**Required pressure for a given volume per atom of TaAlRu2 (Heusler)**

This memo records a search for the pressure at which TaAlRu2 (Heusler) reaches a volume per atom of 14.060 Å³, give or take 0.050 Å³. All runs use PET-OMat-S in UPET. The settings open to me are 0, 5, 10 and 15 GPa. Nothing in between can be run.

Starting point: 15 GPa, with a result of 13.957 Å³. It is known that pressure lowers the volume per atom. The value I have is too low, so I stepped to 10 GPa on the appropriate side and obtained 14.205 Å³. The search ends without a match. Between the neighbouring settings 10 GPa and 15 GPa the result crosses 14.060 Å³, but neither run is within tolerance. I record 15 GPa as the closest, with 13.957 Å³, and estimate by straight-line interpolation that 14.060 Å³ would be reached at about 12.9 GPa.